## The density of Ni3Pd (Fm-3m) as a function of pressure

We want to find the pressure at which Ni3Pd (Fm-3m) has a density of 10.126 g/cm³, to within 0.020 g/cm³. The calculations use PBEsol in the unnamed code. Keep in mind that the runs are limited to 0, 2.5, 5 and 7.5 GPa.

A first run at 0 GPa comes out at 10.078 g/cm³.

So far the result is too low. We know that pressure raises the density. That points us to 5 GPa, and this run gives 10.313 g/cm³.

Since 0 GPa and 5 GPa bracket the target, the next run is at 2.5 GPa, between them, and gives 10.197 g/cm³.

So the search ends without a match. Between 0 GPa and 2.5 GPa the result crosses 10.126 g/cm³, yet both results miss the tolerance. We report 0 GPa, which gives 10.078 g/cm³, as the closest. A linear estimate puts the target at about 1.0 GPa.